### Selection of a crystal with a target substitution energy from bromine-doped crystals

To find which of 11 bromine-doped crystals has a substitution energy of 1.6 eV within 0.1 eV, calculations with PBE+D3(BJ) in VASP were carried out candidate by candidate.

For each candidate, the distance to the site's neighbours is known from previous calculations and is shown in the table below.

```
candidate   crystal structure                                                                defect  mean distance to neighbours (Å)
W3MoTe4Se4               P3m1                                            Br-doped, cell of 36 atoms                           2.6619
ZrSnSe2S2                P3m1                                            Br-doped, cell of 24 atoms                           2.8794
WSeS                    P-6m2                                            Br-doped, cell of 24 atoms                           2.6269
Se                     P3_121                                            Br-doped, cell of 27 atoms                           2.6935
Sn2TeSeS2                P3m1    Br-doped, −2% biaxial strain in the (0001) plane, cell of 24 atoms                           2.9282
PtTeSe                   P3m1                                            Br-doped, cell of 27 atoms                           2.7237
WSe2                 P6_3/mmc                                            Br-doped, cell of 24 atoms                           2.6250
Hf4TeSe7                   Pm                                            Br-doped, cell of 24 atoms                           2.7866
WMoTeS3                  P3m1    Br-doped, +3% biaxial strain in the (0001) plane, cell of 24 atoms                           2.6521
WMo2Se3S3                  Cm                                            Br-doped, cell of 27 atoms                           2.6055
TiMoTe2Se2              P-6m2  Br-doped, −0.8% biaxial strain in the (0001) plane, cell of 24 atoms                           2.6224
```

Among bromine-doped crystals, a larger distance to the site's neighbours has been found in earlier results to go mostly with a lower substitution energy, and the choice of candidates was guided accordingly.

A value of -0.2 eV was obtained for the first candidate, Br-doped ZrSnSe2S2. This result is too low, so a candidate with a smaller distance to the site's neighbours was taken next: Br-doped WMoTeS3, with a distance to the site's neighbours of 2.6521 Å. It gave 1.6 eV. This crystal is thus the one that was looked for, and no further candidates were calculated.